Selection from crystals that contain germanium by minimum direct gap

Among 13 crystals that contain germanium, one with a minimum direct gap of 1.6 eV, within 0.3 eV, was to be found. Candidates were calculated one at a time with G0W0@HSE06 in VASP. Structural relaxation had been carried out beforehand with HSE06. The candidates are listed below together with their mean atomic mass, known from before.

| candidate | structure | mean atomic mass (u) |
|---|---|---|
| La2MgGeO6 | R-3 | 47.07 |
| Cd2Ge2AsP3 | C2 | 67.24 |
| GeTe2 | P4_12_12 | 109.28 |
| SiGeO4 | F-43m | 27.45 |
| SiGeO4 | I-4 | 27.45 |
| ZrGe2SnO6 | P4/mmm | 45.12 |
| GeSe2 | I-42d | 76.86 |
| GeS2 | P4_12_12 | 45.58 |
| TiGeO4 | I-4 | 30.75 |
| GeCO4 | I-4 | 24.77 |
| Zr2TiGeO8 | Cmm2 | 35.91 |
| GeSe2 | P4_12_12 | 76.86 |
| GeSnO4 | I-4 | 42.56 |

Earlier results for crystals that contain germanium show that those with a higher mean atomic mass mostly have a smaller minimum direct gap, and this was used to guide the choice of candidates.

The search was started with Zr2TiGeO8, which gave 4.3 eV.

The result exceeded the target, and Cd2Ge2AsP3, whose mean atomic mass was 67.24 u, was chosen for its higher mean atomic mass. It gave 1.6 eV.

This crystal is therefore the one that was looked for, and the search was ended there.